## Dependence of the band gap of HfTi3O8 (Immm) on biaxial strain in the (001) plane

At which biaxial strain in the (001) plane does the band gap of HfTi3O8 (Immm) equal 1.96 eV, within 0.01 eV? PBE calculations in VASP are used to answer this. Runs are available at 0, +1.2, +2.4 and +3.6 % and at no intermediate or further settings.

A first run at +1.2 % results in 1.89 eV. This is too low. Since one run does not show which direction to go, a second run is made at +2.4 %. It gives 1.82 eV.

A straight line through the last two runs reaches the target at about 0.0 %. The nearest available setting is 0 %, which gives 1.95 eV. The target is reached at 0 %, where the value is 1.95 eV.